At what biaxial strain in the (0001) plane does the strain normal to the plane of Cd4Hg2Te5Se (P3m1) come to -1.8 %, within a tolerance of 0.2 %? Calculations with Stillinger-Weber in LAMMPS are used to find out. For this question the available runs cover -2.4, -1.2, +1.2 and +2.4 % only.

A first calculation at +1.2 % returns -0.9 %. So far the result is too high. It is known that a crystal that is stretched in a plane usually gets thinner across it, so +2.4 % is the natural next step, and it gives -1.9 %. The value is close enough to the target of -1.8 %, which ends the search after two runs.